We look for the share of Sr replaced by Ca that brings the mean nearest-neighbour distance of Sr (fcc) to 4.211 Å, with a tolerance of 0.030 Å. The calculations use SevenNet-l3i5 as implemented in SevenNet. The calculations are limited to a fixed set of settings, namely 0, 37.5, 62.5, 75 and 100 %.

A first calculation at 75 % yields 4.003 Å. The result lies below the target. To learn which way to go, we add a run at 37.5 %, which gives 4.125 Å. A linear estimate from the last two results puts the target near 11 %. We therefore run at 0 %, the closest available setting, and obtain 4.263 Å. The target of 4.211 Å falls in the gap between two neighbouring settings, 0 % and 37.5 %. Since neither result is within the tolerance, there is no setting to report. The best available is 0 %, which gives 4.263 Å, and a linear estimate between the two places the target at about 14 %.